## Ge3TeSeS (P3m1) with the biaxial strain in the (11-20) plane varied to match a required mean nearest-neighbour distance

Using PBE in GPAW, we searched for the biaxial strain in the (11-20) plane at which the mean nearest-neighbour distance of Ge3TeSeS (P3m1) equalled 2.684 Å within 0.002 Å. Runs could be carried out only at -2.25, -1.5, -0.75 and 0 %, so the search was restricted to these settings.

At 0 %, the first calculation gave 2.696 Å. Given a value that was too high, and given that stretching a crystal usually moves its atoms apart, the search moved to -1.5 %. The calculation returned 2.672 Å. From the last two runs, a linear estimate put the target at about -0.75 %. The nearest setting we could use was -0.75 %. It gave 2.684 Å. The search was finished after three runs: at -0.75 %, the value came to 2.684 Å.